At which strain along [0001] under uniaxial stress does the Fermi velocity of NbN (NiAs type) reach 4.13 ×10⁵ m/s, within 0.03 ×10⁵ m/s? Calculations with PBE in FLEUR answer this. Before these calculations, all structures had been relaxed with PBEsol. Values are available at 0, +1, +2 and +3 %. Other settings have no entries.

The search begins at 0 %, with a result of 4.75 ×10⁵ m/s. The first run used a setting at one end of the range. Its result was too high. Only settings on one side are left. The next run uses +1 % and gives 4.55 ×10⁵ m/s.

A linear estimate from the last two runs gives about +3.1 %. We run at the nearest setting, +3 %, and get 4.13 ×10⁵ m/s. The target is met within the tolerance. The search ends after three runs.

The following table gives every run in order.

| strain (%) | mean Fermi velocity (×10⁵ m/s) |
|---|---|
| 0 | 4.75 |
| 1 | 4.55 |
| 3 | 4.13 |